At which biaxial strain in the (110) plane does the mean nearest-neighbour distance of AlAs (zinc blende) reach 2.471 Å, within 0.001 Å? PBEsol calculations in GPAW 26.7.0 answer this. The set of possible settings consists of -0.75, 0, +0.75 and +1.5 % and nothing in between.

We start at -0.75 % and obtain 2.450 Å. The current result is too low. We use the fact that stretching a crystal usually moves its atoms apart and choose 0 % as the next setting. This run gives 2.462 Å. A straight line through the last two runs reaches the target at about +0.56 %. The nearest available setting, +0.75 %, gives 2.466 Å. A linear estimate puts the target at about +1.69 %. The closest available setting is +1.5 %, which yields 2.471 Å. With this run the target 2.471 Å is met within the tolerance. The search is complete after four runs.